## Selecting one of the crystals of space group P6_3mc that contain nitrogen by formation energy

Using Quantum ESPRESSO with PBEsol, the formation energy is calculated for candidates from 9 crystals of space group P6_3mc that contain nitrogen, one at a time, until one reaches 0.32 eV/atom within 0.04 eV/atom.

Each candidate's mean atomic mass is known beforehand and is given in the table below.

\begin{tabular}{lr}
\hline
candidate & mean atomic mass (u) \\
\hline
Ga3SbN2 & 60 \\
GaIn3N4 & 59 \\
Sc5C3N & 31 \\
B4P3N & 19 \\
In5C3N & 69 \\
AlGa2N3 & 35 \\
AlIn3N4 & 53 \\
Ga3PN2 & 45 \\
Al5C3N & 21 \\
\hline
\end{tabular}

Previous results show a tendency, within crystals of space group P6_3mc that contain nitrogen, for a higher mean atomic mass to go with a higher formation energy. This informs the order in which candidates are examined. First to be calculated is AlGa2N3, with a formation energy of -0.90 eV/atom. The result lies below the target. The next choice, Ga3SbN2, has a higher mean atomic mass of 60 u and gives -0.24 eV/atom. This is too low, so a crystal with a higher mean atomic mass comes next: In5C3N, whose mean atomic mass is 69 u. It gives 0.77 eV/atom. The search ends without a match. Judging by the results so far and the rule used to guide the search, the sought crystal should have a mean atomic mass between 60 u and 69 u, yet none of the untried candidates falls within that range. The closest result was that of In5C3N, at 0.77 eV/atom.